Goal: a band gap of 4.203 eV for ZnS (wurtzite), within 0.005 eV, by adjusting the biaxial strain in the (0001) plane. All runs use PBE0@PBE in GPAW. I took the structures from an earlier relaxation with PBEsol. Calculations can be run at -0.75, 0, +0.75 and +1.5 %, but not at values in between or beyond these.

At 0 %, the first calculation yields 4.222 eV.

Since the result is too high and one point does not show the direction, I add a run at +1.5 %. It yields 4.129 eV.

The results at 0 % and +1.5 % bracket the target. A run at +0.75 %, in between, gives 4.203 eV.

The search is complete after three runs, as the result falls within the tolerance.